Searching crystals that contain nitrogen for a target effective hole mass

Among 16 crystals that contain nitrogen, one with an effective hole mass of 0.20 mₑ, within 0.05 mₑ, is sought. Each candidate gets a separate AM05 calculation in VASP. Before these calculations, all structures had been relaxed with PBE. The band gap of every candidate is known from earlier calculations:

```
candidate      structure  band gap (eV)
YSc6InN8            C2/m           0.35
La2Si3N4O3       P-42_1m           2.89
Y3In2N5             R-3m           1.42
YAl4N5              Immm           1.49
Ti5SiN8              I-4           1.09
AlIn2N3             P3m1           0.34
ScInN2              R-3m           1.79
Hf2SiN4               Cc           2.23
ScAl2In3N6          P31m           1.26
Ge2N2O            Cmc2_1           2.51
Y3Sc2Al6InN12       P31m           2.01
Si2GeN4              R3m           2.46
YGa4N5              Immm           0.35
YScInN3             I4mm           0.61
Si2GeN4               Pm           3.41
Y3ScAl6In2N12       P31m           1.83
```

Earlier results for crystals that contain nitrogen show that a larger band gap mostly goes with a larger effective hole mass. This guides the choice.

For Y3ScAl6In2N12, the first candidate, the effective hole mass comes out as 1.24 mₑ. The value exceeds the target, which points to a smaller band gap. YSc6InN8, with 0.35 eV, gives 0.38 mₑ. Above the target. Next is AlIn2N3, whose band gap is smaller at 0.34 eV, giving 0.22 mₑ. This crystal fits the target, and no further candidates are needed.